Finding the pressure that gives Ge2As2Te5 (P-3m1) a chosen lattice parameter a

Here we search for one setting. What pressure brings the lattice parameter a of Ge2As2Te5 (P-3m1) to 4.0904 Å? We accept any result within 0.0060 Å. The runs use Quantum ESPRESSO 7.5 with rev-vdW-DF2. Runs are possible at 0, 1.5, 3 and 6 GPa, and at no other setting.

The first run is at 1.5 GPa. It gives 4.1215 Å. So far the value is too high. Since pressure usually shortens the lattice parameters, the search moves to 6 GPa. That run gives 4.0356 Å. Fit a straight line to the last two points. The target falls at roughly 3.1 GPa. So we run at 3 GPa, the nearest setting. We get 4.0913 Å. Target met. At 3 GPa the result is 4.0913 Å. The search took three runs in all.